## Finding a target shear modulus within crystals that contain calcium

Among 9 crystals that contain calcium, we look for a shear modulus of 78.4 GPa, allowing a tolerance of 2.0 GPa. The shear modulus is computed with rev-vdW-DF2 in CP2K, one candidate at a time.

For each candidate, the volume per atom from earlier calculations is given in the table below.

\begin{tabular}{lr}
\hline
candidate & volume per atom (Å³) \\
\hline
CaHfAs2 (R-3m) & 22.80 \\
SrCaAsCl (Pmmm) & 28.68 \\
CaAl2 (cubic Laves) & 21.36 \\
CaYSbS (P4/mmm) & 26.90 \\
CaO (rock salt) & 14.00 \\
Ca3Te2Se (P-6m2) & 30.36 \\
Rb2Ca2BrCl5 (Cmmm) & 31.70 \\
CaGeO3 (cubic perovskite) & 10.88 \\
CaYAsS (P4/mmm) & 23.79 \\
\hline
\end{tabular}

Earlier results for crystals that contain calcium show that those with a larger volume per atom mostly have a lower shear modulus. This tendency guides the choice among the candidates.

For CaYAsS, the first candidate, the shear modulus comes out as 50.0 GPa.

With the result below the target, we continue with CaO, whose volume per atom is smaller at 14.00 Å³. It gives 79.1 GPa.

No further crystals need to be examined, since this one meets the target within the tolerance.